The biaxial strain in the (11-20) plane is sought at which the minimum direct gap of Pb3P2O8 (R-3m) reaches 3.405 eV, within 0.004 eV. This is answered by calculations with rev-vdW-DF2 in VASP. Runs are possible only at 0, +1, +2 and +3 %.

At +1 %, a first value of 3.441 eV is obtained.

This is too high. From one run, the direction is not known. So a second run is made at 0 %. It gives 3.489 eV.

From a linear estimate, the target is expected near +1.8 %. So +2 % is used, as the closest setting. The result is 3.416 eV.

The last step went the right way, but not far enough. So +3 % is tried, further on. It gives 3.405 eV.

The target of 3.405 eV is therefore reached within the tolerance. The search stops here.

The following table shows all runs described so far. Earlier runs are placed first.

| strain (%) | minimum direct gap (eV) |
|---|---|
| 1 | 3.441 |
| 0 | 3.489 |
| 2 | 3.416 |
| 3 | 3.405 |